### Mg2ZnO3 (P-3m1): reaching a set minimum optical phonon frequency by adjusting biaxial strain in the (0001) plane

The aim of this search is the biaxial strain in the (0001) plane that brings the minimum optical phonon frequency of Mg2ZnO3 (P-3m1) to 162.3 cm⁻¹ within 1.0 cm⁻¹. All runs use rigid-ion Morse in LAMMPS. For this question I am limited to the settings -2, -1, 0, +1 and +2 %, and I cannot place runs between them.

At 0 % I get 157.4 cm⁻¹.

That is too low, but from one run I cannot yet say which way the setting should change. A second run at +2 % gives 146.8 cm⁻¹.

The linear estimate from the last two runs is about -0.9 %. At -1 %, the nearest setting I can use, the result is 162.4 cm⁻¹.

This meets the target within the tolerance, so I concluded the search after three runs.